The aim here is to find the biaxial strain in the (001) plane at which WMoSe2S2 (Pm) has a volume per atom of 18.0 Å³ to within 0.1 Å³. We address this with PBE+D3(BJ) in VASP 6.6.1. Runs are available at -4.5, -3, -1.5 and 0 % and at no other settings.

At 0 %, the starting point, the result is 18.4 Å³. The value so far is too high. Since stretching a crystal usually gives it more volume, the next run moved to −3 %, which gave 17.6 Å³.

From a straight line through the last pair of results, the target should be reached near −1.5 %. The nearest setting available to us is −1.5 %, and it yields 18.0 Å³. This is within the tolerance of the target value, so the search ends here after three runs.